## Identifying a crystal with a required band gap among crystals that contain boron

This section describes a search among 9 crystals that contain boron for a band gap of 3.23 eV (tolerance 0.10 eV). Candidates were calculated sequentially with r2SCAN in GPAW. Structural relaxation had been carried out with r2SCAN+rVV10 before the present calculations. The candidates and their known mean atomic mass are as follows.

| candidate | structure | mean atomic mass (u) |
|---|---|---|
| BS | NiAs type | 21.4 |
| AlBN2 | P-62m | 16.5 |
| InBN2 | Aem2 | 38.4 |
| InBAsN | P3m1 | 53.6 |
| BS | R-3m | 21.4 |
| BN | zinc blende | 12.4 |
| GaBSbN | P3m1 | 54.1 |
| AlBAsN | P3m1 | 31.7 |
| GaBN2 | Aem2 | 27.1 |

The choice of the next candidate draws on earlier results for crystals that contain boron, in which a higher mean atomic mass was mostly accompanied by a smaller band gap.

The first candidate is BS (R-3m), for which the band gap comes out at 2.24 eV. Being below the target, this result points to a lower mean atomic mass. BN, with 12.4 u, was therefore calculated next and gives 5.01 eV. From the last two results, a linear estimate gives a mean atomic mass of approximately 18.2 u. Among the candidates not yet calculated, AlBN2 (16.5 u) is nearest, and its value is 3.17 eV. This is the crystal sought, identified after three runs.